Screening crystals that contain potassium for a target transverse speed of sound

To find a crystal among 10 crystals that contain potassium whose transverse speed of sound equals 2.22 km/s within 0.06 km/s, we calculated the transverse speed of sound candidate by candidate using PBEsol in Quantum ESPRESSO 7.5. Values of the mean nearest-neighbour distance for all candidates are available from earlier calculations and are listed below.

```
candidate         structure  mean nearest-neighbour distance (Å)
KNbO3      cubic perovskite                                 2.16
K3SF                  Pm-3m                                 2.70
K2SrNb2O7            I4/mmm                                 2.14
KYO2                   R-3m                                 2.41
K2PtCl4              P4/mmm                                 2.55
K3TeF                 Pm-3m                                 2.82
KZnF3      cubic perovskite                                 2.19
K3SeF                 Pm-3m                                 2.74
K3IO                  Pm-3m                                 2.85
KMnF3      cubic perovskite                                 2.25
```

Earlier results for crystals that contain potassium show that those with a larger mean nearest-neighbour distance mostly have a lower transverse speed of sound, and this trend guided the choice among the candidates.

The search started with KYO2, whose transverse speed of sound comes out as 3.58 km/s.

The value exceeds the target, and we therefore selected K3TeF, whose mean nearest-neighbour distance of 2.82 Å is larger. Its calculation gives 2.22 km/s.

This crystal is therefore the one sought, and the search ended after two runs.